Which of 11 films that contain arsenic has an ionisation energy of 5.28 eV, within 0.04 eV? Candidates are calculated one by one, using MS2 in GPAW 26.7.0. Before these calculations, all structures had been relaxed using PBEsol.

Values of band gap from earlier calculations are available for all candidates and are given here.

```
candidate,crystal structure,film,band gap (eV)
InAs(110),zinc blende,8.6 Å,1.1
AlGa2As2N(100),I-4m2,3.7 Å,0.6
GaIn3As2P2(010),Cm,4.2 Å,1.8
GaAlAs2(11-20),R3m,4.0 Å,1.9
GaAs(110),zinc blende,22.0 Å,1.0
K4ZnAsP(11-20),R3m,11.3 Å,0.8
Cd2AsI(11-20),R3m,4.5 Å,2.4
Ga3AsP2(100),I-4m2,5.8 Å,0.4
Ga2SbAs(110),–,"8 Å, Sb at the surface",0.5
In3SbAs2(11-20),P3m1,6.6 Å,0.3
Ga3As2N(11-20),P3m1,5.6 Å,0.8
```

In films that contain arsenic, earlier calculations show the ionisation energy tending to be higher when the band gap is larger. Candidates are chosen with this in mind.

We began with GaAlAs2(11-20), which gives 5.64 eV. The value exceeds the target. We therefore moved to GaIn3As2P2(010), whose band gap is smaller at 1.8 eV, and obtained 5.42 eV. Since the value is too high, the search moves to a smaller band gap and takes InAs(110) (1.1 eV), which yields 5.05 eV. Outcome: no match found. The guiding rule, taken together with the results so far, places the band gap of the required crystal between 1.1 eV and 1.8 eV. No untried candidate lies in that interval. Closest result recorded: GaIn3As2P2(010), with 5.42 eV.